The aim is a lattice parameter a of 4.3528 Å for Cd2TeSe (P3m1), with a tolerance of 0.0100 Å. The required share of Cd replaced by Zn is located by a series of PET-MAD-S 1.6 calculations in UPET 0.3.1. The settings considered here are restricted to 0, 33.3, 50, 83.3 and 100 %.

Starting at 50 %, the calculation gives 4.3144 Å. The result falls short of the target. A second run, at 83.3 %, is needed to establish the direction, and it gives 4.2129 Å. A straight line through the last two runs reaches the target at about 37 %. The nearest available setting, 33.3 %, gives 4.3759 Å. The results for 33.3 % and 50 % lie on either side of 4.3528 Å, and no other settings are available between them. Since both miss the tolerance, the search is concluded without success. The closer result, 4.3759 Å, belongs to 33.3 %, and a linear estimate places the target near 40 %.